Question: which of the 15 crystals of space group Cm has a transverse speed of sound of 4.110 km/s, within 0.090 km/s? The transverse speed of sound is calculated with PET-OMat-S in UPET 0.3.1, one candidate at a time. Volume per atom of the candidates, from earlier calculations:

<table>
<tr><th>candidate</th><th>volume per atom (Å³)</th></tr>
<tr><td>Al3GaB2As6</td><td>20.094</td></tr>
<tr><td>AlIn6As5N2</td><td>24.155</td></tr>
<tr><td>AlIn4Sb5</td><td>35.163</td></tr>
<tr><td>Si8Ge3Sn</td><td>22.285</td></tr>
<tr><td>VW3Si7Ge</td><td>13.714</td></tr>
<tr><td>TaAl6Cu2Mo2</td><td>14.980</td></tr>
<tr><td>TaSi4C5</td><td>11.240</td></tr>
<tr><td>PtSn3Se7S</td><td>26.743</td></tr>
<tr><td>Sc2FeSbO6</td><td>16.603</td></tr>
<tr><td>Ga8SbP7</td><td>21.877</td></tr>
<tr><td>Si5Ge8Sn3</td><td>24.624</td></tr>
<tr><td>CoNiRu2Si8</td><td>13.883</td></tr>
<tr><td>Al2GaP2N</td><td>16.889</td></tr>
<tr><td>Zn5HgTe5S</td><td>29.009</td></tr>
<tr><td>Al2AsP</td><td>22.163</td></tr>
</table>

Trend for crystals of space group Cm from earlier results: larger volume per atom, mostly lower transverse speed of sound. The candidates are chosen accordingly.

1. Starting with AlIn6As5N2, the transverse speed of sound comes out as 2.329 km/s.
2. Below the target, so the choice moves to a smaller volume per atom. TaSi4C5 (11.240 Å³) gives 4.701 km/s.
3. Linear estimate from the last two results: volume per atom about 14.458 Å³. Closest remaining candidate: TaAl6Cu2Mo2, at 14.980 Å³. Result: 2.982 km/s.
4. The last two results, joined by a straight line, place the target near a volume per atom of 12.526 Å³. VW3Si7Ge, with 13.714 Å³, comes nearest and gives 4.120 km/s.

This meets the target of 4.110 km/s, so the search ends with this crystal.